Which of the films with (11-20) faces has the surface energy we need

To find a crystal with a surface energy of 0.8 J/m² (within 0.1 J/m²) among 14 films with (11-20) faces, I ran r2SCAN calculations in the unnamed plane-wave code, one candidate after another. The table below gives the mean nearest-neighbour distance for each candidate, taken from earlier calculations.

```
candidate          crystal structure    film  mean nearest-neighbour distance (Å)
CaCuP(11-20)                P6_3/mmc   8.0 Å                               2.4429
ZnHg2SeS2(11-20)                P3m1   8.3 Å                               2.4235
AlGa2SbAs2(11-20)               P3m1   8.2 Å                               2.4688
Mg2Hg2SeS3(11-20)                R3m   8.4 Å                               2.4430
NaBiS2(11-20)                   R-3m  12.2 Å                               2.6553
ZnAlPS(11-20)                    R3m  17.2 Å                               2.3054
Al2InN3(11-20)                  P3m1   6.5 Å                               1.8674
CsCd4As3(11-20)                 R-3m  11.2 Å                               2.7921
LiNbO2(11-20)               P6_3/mmc   7.2 Å                               1.9830
Pb5Te2Se2S(11-20)                R3m   8.8 Å                               2.8651
Al5SbAs3P(11-20)                 R3m   4.0 Å                               2.3851
ZnMoN2(11-20)               P6_3/mmc   4.3 Å                               1.8835
Al3InN4(11-20)                  P3m1   4.8 Å                               1.8595
Zn4CdTeSe4(11-20)                R3m   4.1 Å                               2.4177
```

For films with (11-20) faces, previous results suggest that where the mean nearest-neighbour distance is larger, the surface energy is mostly lower. I let that guide the search.

First up was Mg2Hg2SeS3(11-20), at 0.4 J/m².

Since the result is below the target, I picked ZnAlPS(11-20), whose mean nearest-neighbour distance is smaller, at 2.3054 Å. It came out at 0.8 J/m².

This crystal fits the target, so no further candidates needed checking.